Calculations with PBE in the unnamed code determine which shear strain between [001] and [110] brings the mean nearest-neighbour distance of Sr2MgReO6 (Fm-3m) to 2.0981 Å, within 0.0008 Å. The available settings are restricted to 0, +2.25, +4.5 and +6.75 %.

A first calculation at 0 % gives 2.1148 Å. The first run used the outermost setting and gave a value that is too high. Only settings on one side remain, so the next run uses +4.5 %. It gives 2.1037 Å.

Fitting a straight line to the last two results puts the target near +6.8 %. The run is made at +6.75 %, the nearest available setting, and gives 2.0984 Å. This is within the tolerance of the target, and the search stops after three runs.